Screening crystals of space group R-3m for a target mean nearest-neighbour distance

Calculations with SevenNet-0 in SevenNet are run on 9 crystals of space group R-3m in turn. The aim is a mean nearest-neighbour distance of 2.0303 Å. The tolerance is 0.0300 Å.

For all candidates, the mean atomic mass is known in advance. It is listed in the following table.

| candidate | mean atomic mass (u) |
|---|---|
| InSb | 118 |
| EuPbTe2 | 154 |
| Ni3SnPbS2 | 81 |
| TaRu | 141 |
| InCuF4 | 42 |
| TiTaC2 | 63 |
| NaBiS2 | 74 |
| Zr2Hf3N5 | 79 |
| Mg2Sc3GaO8 | 27 |

Among crystals of space group R-3m, a higher mean atomic mass mostly goes with a larger mean nearest-neighbour distance. The search uses this to choose the next candidate. The search begins with Zr2Hf3N5, which gives a mean nearest-neighbour distance of 2.2630 Å. The result lies above the target. The search moves to a lower mean atomic mass. The next candidate is TiTaC2, with 63 u. It yields 2.1952 Å. The value exceeds the target. A crystal with a lower mean atomic mass is chosen next: InCuF4, at 42 u. It gives 2.2061 Å. The result for InCuF4 does not follow the rule of thumb. It lies further from the target. Other factors besides the mean atomic mass matter. Since the value is too high, the next crystal needs a lower mean atomic mass. Mg2Sc3GaO8 has a mean atomic mass of 27 u. Its calculated value is 2.0430 Å. The sought crystal has been found. No further candidates are checked.